The aim is to find, among 11 films that contain gallium, a crystal whose ionisation energy equals 4.9 eV to within 0.1 eV. Candidates are evaluated successively by PBEsol calculations with GPAW 26.7.0. The following table gives the mean nearest-neighbour distance of the candidates, taken from previous calculations.

```
candidate           crystal structure    film  mean nearest-neighbour distance (Å)
VGaC2(11-20)                      R3m   9.9 Å                               1.8831
BaGa2As2(010)                  P2_1/c   9.9 Å                               2.5742
Al2Ga2InAs5(11-20)                R3m   6.1 Å                               2.4705
GaCuSeS(010)                       Cc  15.4 Å                               2.2945
GaSb(10-10)                  wurtzite  14.9 Å                               2.6236
Ga3AlAs4(11-20)                  P3m1  10.0 Å                               2.4419
AlGa2InS6(010)                     Cm   3.7 Å                               2.2555
CsGaSe3(010)                   P2_1/c  19.2 Å                               2.6327
Ga3Sb2As(11-20)                  P3m1   4.2 Å                               2.5147
AlGa2In2As5(010)                   Cm   8.2 Å                               2.4836
GaBi(110)                 zinc blende   9.0 Å                               2.7301
```

Earlier results for films that contain gallium show that those with a larger mean nearest-neighbour distance mostly have a lower ionisation energy. This tendency guides the choice of candidates.

The initial candidate, AlGa2InS6(010), returns an ionisation energy of 5.7 eV.

The value lies above the target. The next candidate, BaGa2As2(010), has a larger mean nearest-neighbour distance of 2.5742 Å and gives 3.4 eV.

A straight line through the last two results places the target at a mean nearest-neighbour distance of about 2.3664 Å. Among the remaining candidates, GaCuSeS(010) (2.2945 Å) comes closest and gives 5.2 eV.

A linear estimate places the target at a mean nearest-neighbour distance of about 2.3411 Å. Among the candidates still available, Ga3AlAs4(11-20) (2.4419 Å) lies nearest and returns 5.2 eV.

With the result too high, Ga3Sb2As(11-20) is selected for its larger mean nearest-neighbour distance (2.5147 Å). Its calculated value is 5.0 eV.

Its result meets the target of 4.9 eV, so this is the crystal that was looked for.